The task is to find the biaxial strain in the (010) plane at which the volume per atom of Nb2O5 (Pmmn) reaches 13.71 Å³, within 0.02 Å³. We answer this with PBEsol calculations in VASP 6.6.1. The workflow can run calculations only at -3, -2, -1 and 0 %.

At 0 %, the first calculation gives 13.87 Å³. The next run uses -2 %. It was chosen because the value so far is too high and because stretching a crystal usually gives it more volume. The result is 13.55 Å³. The linear estimate from the last two runs is about -1.0 %, so the next run is at -1 %, the nearest available setting. It gives 13.71 Å³. The result is within the tolerance, which ends the search.